Thickness of a film with (010) faces required for a given band gap of ZnSiN2 (Pna2_1)

The aim is to find the thickness of a film with (010) faces at which ZnSiN2 (Pna2_1) has a band gap of 2.527 eV, within 0.010 eV. The band gap is calculated with PBEsol in GPAW 26.7.0. Only the settings 6.2, 9.4, 12.5 and 15.6 Å are accessible to the calculations.

At 12.5 Å, the first calculation yields 2.566 eV.

The value is too high. With a single run the direction is unknown, so a second run follows at 6.2 Å, giving 2.413 eV.

The runs at 6.2 Å and 12.5 Å lie on either side of the target. A run at 9.4 Å, between them, yields 2.529 eV.

This is within the tolerance of the target, and the search stops after three runs.

For reference, the runs described above are listed below in order of execution.

| thickness (Å) | band gap (eV) |
|---|---|
| 12.5 | 2.566 |
| 6.2 | 2.413 |
| 9.4 | 2.529 |